The share of In replaced by Sc that gives GaInO3 (P6_3/mmc) a chosen band gap

The target is a band gap of 4.70 eV for GaInO3 (P6_3/mmc), within 0.07 eV. The setting to vary is share of In replaced by Sc. Each run uses HSE06 in the unnamed code. The settings at which a calculation may be performed are restricted to 0, 25, 50, 75 and 100 %.

The search begins at 0 %. There the value is 3.31 eV. An end setting was tried first, and the value was too low. The remaining settings all lie on one side of it. Next comes 25 %, which gives 3.65 eV. The direction was right. The step was too short. So 75 % is next, and it gives 4.38 eV. The last two runs give a straight line. That line hits the target at roughly 97 %. So the next run is at 100 %. It yields 4.70 eV. This result is within the tolerance. In total the search used four runs.

The next table gathers the runs. Each row is one run, in the order it was made.

| share replaced (%) | band gap (eV) |
|---|---|
| 0 | 3.31 |
| 25 | 3.65 |
| 75 | 4.38 |
| 100 | 4.70 |